This section describes how I searched 11 crystals of three elements for an effective electron mass of 0.29 mₑ (within 0.01 mₑ), computing the effective electron mass for each candidate in turn with mBJ in VASP 6.6.1. The crystal structures had been relaxed with PBE before these calculations.

The table below gives the minimum direct gap of every candidate, taken from earlier calculations.

| candidate | minimum direct gap (eV) |
|---|---|
| LuAl3O6 (R3) | 6.690 |
| Al3InP4 (R3m) | 2.616 |
| SiCO4 (F-43m) | 7.644 |
| Si3Ge3N8 (Imm2) | 3.402 |
| Cd2SO4 (P2/c) | 3.376 |
| ZnSnO3 (Ibam) | 3.265 |
| Sr4Sb2O (I4/mmm) | 1.622 |
| K2SiO3 (C2/c) | 5.319 |
| MgZnO2 (Pmn2_1) | 3.454 |
| SnSiO4 (P6_3) | 5.246 |
| K2AgSb (Cmcm) | 2.052 |

I picked the next candidate using a trend seen in earlier results for crystals of three elements, where those with a larger minimum direct gap mostly also have a larger effective electron mass.

The first candidate is MgZnO2, whose effective electron mass comes out as 0.41 mₑ. Because this is too high, I picked K2AgSb next, with a smaller minimum direct gap (2.052 eV). The calculation yields 0.52 mₑ. Against the rule of thumb, K2AgSb moved the result away from the target. The minimum direct gap evidently does not determine the outcome alone, and the search continued. Since the result exceeds the target, the next candidate has a smaller minimum direct gap. I took Sr4Sb2O (1.622 eV) and obtained 0.29 mₑ. The search therefore ends here, with this crystal as the one sought.